Sought among 10 crystals of space group P-3m1: a net spin moment per atom of 1.049 μB, within 0.040 μB. Candidates are calculated one at a time with r2SCAN in VASP. Structures were relaxed beforehand with PBEsol.

From previous calculations, the candidates have the following densities of states near the Fermi level:

| candidate | DOS within 0.2 eV of the Fermi level (states/eV per atom) |
|---|---|
| SrMn2Sb2 | 0.567 |
| LaTiAl2O6 | 0.342 |
| Ti4Fe2CN | 0.528 |
| CoNi2 | 1.007 |
| NiPd | 1.472 |
| Hf2VO6 | 0.301 |
| Ba2TiMnSe6 | 0.273 |
| Cs2HfVBr6 | 0.367 |
| ZnCu2SnO4 | 0.371 |
| CrFeSb2 | 0.886 |

Previous results for crystals of space group P-3m1 mostly pair a higher density of states near the Fermi level with a larger net spin moment per atom, and candidates are chosen accordingly.

1. For Cs2HfVBr6, the first candidate, net spin moment per atom is 0.100 μB.
2. Since the target is undershot, the next candidate is CoNi2, whose density of states near the Fermi level is higher at 1.007 states/eV per atom, and it returns 1.063 μB.

This crystal is the one looked for, and the search ends here.